### Selection of crystals of space group P-4m2 by minimum optical phonon frequency

Question: which of 9 crystals of space group P-4m2 has a minimum optical phonon frequency of 243.16 cm⁻¹, within 6.00 cm⁻¹? Method: PBEsol in Quantum ESPRESSO, one candidate per run.

The bulk moduli of the candidates come from earlier calculations. They are as follows.

```
candidate  bulk modulus (GPa)
GaBN2                  264.36
Al4AsP3                 83.12
MgCuO2                 124.42
InBN2                  219.97
YInN2                  123.09
YScN2                  132.24
SiGeSn2                 55.84
Al2PN                  124.61
SiSnC2                 175.29
```

Earlier data on crystals of space group P-4m2 link the bulk modulus to the minimum optical phonon frequency. A higher bulk modulus there mostly means a higher minimum optical phonon frequency. This directs the search.

SiSnC2 is calculated first. It gives 231.71 cm⁻¹.

This is too low. A crystal with a higher bulk modulus is next: InBN2, with 219.97 GPa. It gives 243.73 cm⁻¹.

InBN2 meets the target with 243.73 cm⁻¹.